The band gap of AlAgO2 (P6_3/mmc) is to be brought to 1.287 eV, with a tolerance of 0.010 eV, by varying the strain along [0001] under uniaxial stress. All values are obtained from WC calculations in FLEUR. Before the values were computed, the structures were relaxed with r2SCAN. Calculations can be carried out at the following settings only: 0, +1, +2 and +3 %.

At 0 %, the calculation yields 1.480 eV. A result that is too high was obtained at the extreme setting used first. Hence only the settings on the remaining side need be considered. With +2 %, the value 1.286 eV is found.

This value is accepted, as it lies within the tolerance of the target. Interpolation between the calculated points places exactly 1.287 eV at roughly +1.99 %.